Search over strain along [010] under uniaxial stress for a prescribed band gap of GaInSeS2 (Cmc2_1)

The question is at which strain along [010] under uniaxial stress the band gap of GaInSeS2 (Cmc2_1) equals 2.70 eV, to within 0.01 eV. It is answered by MVS calculations carried out in VASP. The crystal structures were relaxed beforehand with r2SCAN+D3(BJ). Runs are available only at the following settings: -2.25, -1.5, -0.75 and 0 %.

The initial calculation at −0.75 % yields 2.68 eV. The value is too low, and the direction of change is not yet known. A second run at 0 % gives 2.70 eV. At 0 %, with 2.70 eV, the condition is fulfilled, and the search ends after two runs.